ReMoS4 (P-6m2): finding the pressure for a given lattice parameter c

Target: a lattice parameter c of 11.8753 Å for ReMoS4 (P-6m2), within 0.0100 Å. Variable: pressure. Method: PBE+D3(BJ) in VASP 6.6.1. Runs can be made only at 0, 0.5, 1, 1.5 and 2 GPa. Settings in between cannot be run.

The first run is at 0 GPa. It gives 11.9461 Å.

Because pressure usually shortens the lattice parameters and the current value is too high, the next setting to try is 0.5 GPa. This yields 11.8814 Å.

That meets the tolerance, and the search stops after two runs.